Out of 15 crystals of four elements, which one has a bulk modulus of 88 GPa, within 7 GPa? We calculate bulk modulus one candidate at a time with PET-MAD-S 1.6 in UPET 0.3.1.

Let's start from what we have: the mean nearest-neighbour distance of every candidate, known from earlier calculations.

| candidate | structure | mean nearest-neighbour distance (Å) |
|---|---|---|
| AlGaIn2Sb4 | I-42m | 2.718 |
| K2Ag2TeSe | P4mm | 3.044 |
| MgHg3SeS3 | Pm | 2.534 |
| ScAlIn4As6 | P3m1 | 2.591 |
| In3TlAs3P | Amm2 | 2.619 |
| Sc3AlInN5 | P2/m | 2.180 |
| GaInBiSb | R3m | 2.771 |
| HfW3Si6Ge2 | Cm | 2.616 |
| AlGa4Sb4As | Cm | 2.584 |
| Zr2HfTiN4 | Pmm2 | 2.216 |
| AlGa4InSb6 | P3m1 | 2.674 |
| Ga3SbAsP | Cm | 2.431 |
| Cs3RbI2Br2 | R-3m | 3.685 |
| AlIn4As3N2 | C2 | 2.222 |
| Al8Sb4AsP3 | I-4m2 | 2.485 |

So to pick the next candidate, we lean on what earlier results show for crystals of four elements: those with a larger mean nearest-neighbour distance mostly have a lower bulk modulus.

First up is AlGaIn2Sb4: 45 GPa.

This is too low. A crystal with a smaller mean nearest-neighbour distance is next. This is Al8Sb4AsP3, with a mean nearest-neighbour distance of 2.485 Å. It gives 62 GPa.

Since the result is below the target, we pick AlIn4As3N2 with its smaller mean nearest-neighbour distance of 2.222 Å. That gives 84 GPa.

That's within the tolerance of the target, so we have found our crystal.